Looking for the pressure that gives WMoO6 (P4/mmm) the wanted mean nearest-neighbour distance

Looking for the pressure that puts the mean nearest-neighbour distance of WMoO6 (P4/mmm) at 1.8923 Å to within 0.0010 Å, using r2SCAN calculations in VASP. The available settings are limited to 0, 2.5, 5 and 10 GPa, and the answer must be sought among these.

We started at 0 GPa and got 1.8988 Å.

With the value too high and knowing that pressure usually brings the atoms closer together, we step over to 2.5 GPa. That run gives 1.8923 Å. This falls within the tolerance of the target, and the search ends after two runs.